Search among crystals of the Cu3Au type for a crystal with a prescribed elastic constant C11

Among 9 crystals of the Cu3Au type, one with an elastic constant C11 of 112 GPa, within 6 GPa, was sought. The elastic constant C11 was calculated for one candidate at a time with GPAW 26.7.0 at the PBE level.

From earlier calculations, the following values of mean nearest-neighbour distance are available for the candidates.

| candidate | mean nearest-neighbour distance (Å) |
|---|---|
| ZrAl3 | 2.90 |
| MnPt3 | 2.78 |
| Mg3In | 3.18 |
| NbZn3 | 2.78 |
| YIn3 | 3.28 |
| FeCu3 | 2.59 |
| ZnAg3 | 2.89 |
| LuIn3 | 3.25 |
| Pd3Rh | 2.77 |

Earlier results for crystals of the Cu3Au type show that those with a larger mean nearest-neighbour distance mostly have a lower elastic constant C11. This is used to guide the choice of candidates. Pd3Rh was calculated first, yielding an elastic constant C11 of 241 GPa. The value exceeds the target. Accordingly, Mg3In, whose mean nearest-neighbour distance is larger at 3.18 Å, was calculated next and yielded 64 GPa. A result below the target was obtained, so ZnAg3 was selected, having a smaller mean nearest-neighbour distance of 2.89 Å. The calculation gave 110 GPa. This crystal meets the tolerance and is recorded as the result of the search, which required three runs.